Target: a strain normal to the plane of −1.494 % for GaInSe2 (I222), within 0.200 %. Setting varied: biaxial strain in the (001) plane. Method: PBE in VASP 6.6.1. Values are available at -2, -1, +1 and +2 %. Other settings have no entries.

First run: at +1 %, −0.768 %. The value so far is too high. Since a crystal that is stretched in a plane usually gets thinner across it, the next run uses +2 %. It gives −1.500 %. The result is within the tolerance, so no further run is needed. An interpolation between the runs gives exactly −1.494 % at about +1.99 %.